The question here is at which strain along [001] under uniaxial stress the volume per atom of BN (zinc blende) reaches 5.98 Å³, within 0.01 Å³. Calculations with PBEsol in SIESTA are used to answer it. Within this work, runs are possible at 0, +1.2, +2.4 and +3.6 % and at no other settings.

At 0 %, the first run yields 5.93 Å³. It is known that stretching a crystal usually gives it more volume. With the present value too low, the next run therefore uses +2.4 %, which yields 6.02 Å³. From a straight line through the last two points, about +1.3 % should reach the target. Running at the nearest setting, +1.2 %, gives 5.98 Å³. With 5.98 Å³ at +1.2 %, the target of 5.98 Å³ is met, after three runs in total.